We want to find, among 12 crystals that contain indium, one with a mean nearest-neighbour distance of 2.7044 Å, give or take 0.0400 Å. Candidates are calculated one after another with PBE in GPAW 26.7.0. For every candidate, the mean atomic mass is known in advance and is listed below.

| candidate | mean atomic mass (u) |
|---|---|
| TaInAg2O5 (P4mm) | 65.72 |
| In5Bi3 (I4/mcm) | 150.13 |
| InTlSeS (P4/mmm) | 107.56 |
| MgScInC2 (P-4m2) | 41.62 |
| In2Ge2O7 (C2/m) | 44.26 |
| Zr3Ti3In2C2 (Pmmm) | 67.09 |
| In3BiAsP (Pm) | 109.89 |
| MgInHC (P4/mmm) | 38.04 |
| AlIn2As2P (Cm) | 72.91 |
| InSn (NiAs type) | 116.76 |
| GaIn3As4 (P-43m) | 89.23 |
| In6SiS (P-6m2) | 93.63 |

In earlier work on crystals that contain indium, the mean nearest-neighbour distance has generally been larger where the mean atomic mass is higher, so we pick candidates with that in mind.

For InSn, the first candidate, the calculated mean nearest-neighbour distance is 3.1158 Å.

Too high, then, so we look for a lower mean atomic mass and pick GaIn3As4 (89.23 u). The result is 2.5815 Å.

The linear estimate from the last two results is a mean atomic mass of about 95.56 u. The closest remaining candidate is In6SiS, at 93.63 u, which gives 2.7192 Å.

That matches the target of 2.7044 Å, and the search stops after three runs.